The question is which biaxial strain in the (11-20) plane brings the density of SiO2 (P6_322) to 2.00 g/cm³ within 0.01 g/cm³. I calculate this with PBE in the unnamed code. The available settings are -0.75, 0, +0.75 and +1.5 %, and I have no runs between them.

My first run is at 0 % and yields 2.05 g/cm³. The value so far is too high. Since stretching a crystal usually lowers its density, I moved to +0.75 %, which gave 2.02 g/cm³. A linear estimate from the last two runs puts the target near +1.25 %, so I run at +1.5 %, the closest available setting. It gives 2.00 g/cm³. That is close enough to the target of 2.00 g/cm³, and the search ends here.

The following table gives every run from the steps above, listed in the order I ran them.

```
strain (%)  density (g/cm³)
0                      2.05
0.75                   2.02
1.5                    2.00
```